Finding a crystal with the wanted elastic constant C33 among crystals of space group I-4m2 that contain phosphorus

We look for a crystal with an elastic constant C33 of 84.96 GPa, give or take 2.00 GPa, among 9 crystals of space group I-4m2 that contain phosphorus. The elastic constant C33 is computed for one candidate after another, with LDA in CP2K 2026.2.

For each candidate, the formation energy from earlier calculations is as follows.

```
candidate  formation energy (eV/atom)
Ga2InAs2P                       -0.29
Al2InAs2P                       -0.42
AlIn2AsP2                       -0.33
Al3AsP2                         -0.59
Al3P2N                          -0.78
AlGa2P3                         -0.50
Ga2CuPS2                        -0.62
Ga2InBi2P                       -0.01
Al2TlP3                         -0.33
```

Past results for crystals of space group I-4m2 that contain phosphorus point the way: a higher formation energy has mostly come with a lower elastic constant C33, and the choice follows from that.

The first candidate is Al3P2N, and its elastic constant C33 comes out as 138.92 GPa.

Being too high, this points towards a higher formation energy. The candidate Ga2InAs2P, with a formation energy of -0.29 eV/atom, gives 112.24 GPa.

The result is too high, so the next formation energy should be higher. Ga2InBi2P has -0.01 eV/atom. It gives 76.17 GPa.

The search stops here without a match. Going by the results so far and the rule that guided the search, the crystal we are after should have a formation energy between -0.29 eV/atom and -0.01 eV/atom, but none of the candidates not yet tried falls in that range. The closest result came from Ga2InBi2P, at 76.17 GPa. This took three runs in total.